Which of 8 sheets that contain sulfur has an electron affinity of 5.54 eV, within 0.07 eV? The electron affinity is calculated with LDA in Quantum ESPRESSO, one candidate at a time. The geometries come from a prior relaxation with PBE+D3(BJ). Earlier calculations already provide the band gap for each candidate. These values are:

| candidate | form | band gap (eV) |
|---|---|---|
| TiS3 | single layer | 0.186 |
| WMoS4 | single layer | 1.785 |
| GeSnS4 | 2 layers | 0.702 |
| WS2 | turned 180°, S over W | 1.294 |
| Al2SeS | single layer | 1.992 |
| In4Te2SeS | single layer | 1.297 |
| HfTiS4 | 3 layers | 0.170 |
| HfPtS4 | 2 layers | 0.896 |

Within sheets that contain sulfur, earlier results link a larger band gap to a smaller electron affinity in most cases. Candidates are chosen with this in mind. The search begins with WMoS4, which gives 4.28 eV. Too low. Next is GeSnS4, whose band gap is smaller at 0.702 eV. Result: 5.93 eV. From a straight line through the last two points, the target lies at a band gap of about 0.958 eV, so HfPtS4, the nearest remaining candidate at 0.896 eV, is next and gives 5.41 eV. After three runs, the search ends without a match. The results and the guiding rule place the required band gap between 0.702 eV and 0.896 eV, but no untried candidate falls in that interval. The nearest value came from HfPtS4, with 5.41 eV.